The search covers 10 crystals that contain selenium. Sought: a refractive index of 3.096 within 0.060, calculated with r2SCAN+D3(BJ)-ATM in the unnamed code, one candidate per run. The crystal structures were relaxed beforehand with r2SCAN. Candidates and their band gap from prior calculations:

| candidate | structure | band gap (eV) |
|---|---|---|
| MgZnSeS | Cc | 2.923 |
| Na2SeO4 | Fddd | 4.378 |
| Li2YSbTe2Se2 | P2/m | 0.894 |
| Ga2TeSe2 | I4_1md | 2.115 |
| Na4SeSO8 | F222 | 4.638 |
| Zn2SeS | I-42d | 2.241 |
| Li2YSbSe4 | P2/m | 1.371 |
| Mg2SeS | I-42d | 3.635 |
| Ga2TeSeS | Cc | 2.255 |
| GeSe2 | I-42d | 1.988 |

Among crystals that contain selenium, those with a larger band gap have mostly had a lower refractive index in earlier results. The choice follows this trend. First run on Ga2TeSeS: 2.464. Being below the target, this result points to a crystal with a smaller band gap. Li2YSbTe2Se2, whose band gap is 0.894 eV, gives 3.081. The target was 3.096, and this crystal meets it. Search stopped after two runs.